**The biaxial strain in the (0001) plane at which K2TaNbO6 (R3m) reaches a given band gap**

The runs below search for the biaxial strain in the (0001) plane that gives K2TaNbO6 (R3m) a band gap of 1.829 eV, allowing 0.006 eV either way. They were done with rev-vdW-DF2 in VASP 6.6.1. The settings covered by the runs are -2.25, -1.5, -0.75 and 0 %. No other settings can be checked with this data.

The search starts at 0 %, where the result is 1.950 eV.

The first run used a setting at one end of the available range, and its value came out too high. Only settings on one side of it remain, so the next run uses -0.75 %. It gives 1.899 eV.

Drawing a straight line through the last two results puts the target near -1.78 %. The closest setting that can be used is -1.5 %, and it gives 1.860 eV.

A straight line through the last two runs reaches the target at about -2.10 %. The nearest available setting is -2.25 %, which gives 1.826 eV.

The result is within the tolerance, so the search stops here.